Here the question is which of 8 crystals that contain niobium reaches an elastic constant C33 of 278.93 GPa, within 7.00 GPa. We answer it by calculating one candidate after another with MACE-MPA-0+D3(BJ) in MACE 0.3.16.

The table below collects the mean nearest-neighbour distance of every candidate, taken from earlier calculations.

```
candidate   structure  mean nearest-neighbour distance (Å)
LaNbSi2O8       I-4m2                                 1.75
NbAg3Te3Se        R3m                                 2.62
NbP            I4_1md                                 2.49
YNbSi2O8        I-4m2                                 1.73
NbN            I4_1md                                 2.22
TaNbAg2O6         R-3                                 2.08
TaNbTl2O6      P4/mmm                                 2.20
NbAs           I4_1md                                 2.59
```

Among crystals that contain niobium, a larger mean nearest-neighbour distance mostly goes with a lower elastic constant C33, as earlier results show. The search uses this to pick candidates.

We begin with NbAg3Te3Se and obtain 37.18 GPa.

Too low, so we pick a crystal with a smaller mean nearest-neighbour distance. The choice is TaNbTl2O6, at 2.20 Å, which gives 350.37 GPa.

A straight line through the last two results puts the target at a mean nearest-neighbour distance of about 2.30 Å. Of the candidates left, NbN comes nearest with 2.22 Å, and it gives 644.27 GPa.

The calculation for NbN departs from the target instead of approaching it. Other factors besides the mean nearest-neighbour distance clearly play a part, and the search proceeds. Since the value is too high, the search moves to NbAs, whose mean nearest-neighbour distance is larger at 2.59 Å. Its result is 281.31 GPa.

This meets the target of 278.93 GPa, so this crystal is the one sought.